The question here is which of 12 crystals that contain aluminium has a band gap of 0.50 eV, to within 0.10 eV. I calculated the band gap of the candidates one after another with r2SCAN, using VASP 6.6.1. Before these calculations, I had relaxed all structures with PBE.

I list below the mean atomic mass of each candidate, which is known in advance.

```
candidate,mean atomic mass (u)
ScAl3N4 (P-43m),22.7
AlPb3 (P-6m2),162.1
Al2GaSb2As (P3m1),73.7
Sr2AlIn2Pb (P3m1),106.5
AlRu3W3Si2 (P-62m),104.2
Al2CO (P-6m2),20.5
Al6As3P2N (P31m),38.6
AlInB4N6 (Cm),22.4
LaAlO3 (Imma),42.8
Al6PN5 (Cm),21.9
AlCo (R-3m),43.0
AlGaAg2S4 (Aem2),55.1
```

I chose candidates using a trend seen in earlier results for crystals that contain aluminium: those with a higher mean atomic mass mostly have a smaller band gap.

The search opened with Al6PN5, which yielded 1.05 eV. This is too high, so I turned to a crystal with a higher mean atomic mass: Al6As3P2N, whose mean atomic mass is 38.6 u. It gave 1.19 eV. The result for Al6As3P2N moved away from the target, contrary to the rule of thumb, so the mean atomic mass is evidently not all that matters. I continued the search nonetheless. With the result too high, I selected AlGaAg2S4, which has a higher mean atomic mass of 55.1 u. It yielded 0.76 eV. Drawing a straight line through the two most recent points, I expect the target at a mean atomic mass of roughly 65.1 u. I therefore calculated Al2GaSb2As, whose mean atomic mass of 73.7 u is the closest left, and obtained 0.45 eV. With this result inside the tolerance, I identified this crystal as the one sought.